The aim is a volume per atom of 15.295 Å³ for Ni2PdPtGe4 (Pm), within 0.020 Å³, by changing the biaxial strain in the (001) plane. Each setting was calculated with PBEsol, using CP2K 2026.2. Keep in mind that we can only run the calculations at -2, -1, 0, +1 and +2 %, so the answer has to be one of those settings.

A first run at -2 % gives 14.801 Å³. The current result is too low, and stretching a crystal usually gives it more volume. Putting those two together, the next setting to try was 0 %. It gave 15.051 Å³. Drawing a straight line through the last two results puts the target at roughly +2.0 %. The closest setting I could use is +2 %, and it gives 15.294 Å³. That is within the tolerance, so the search stops here.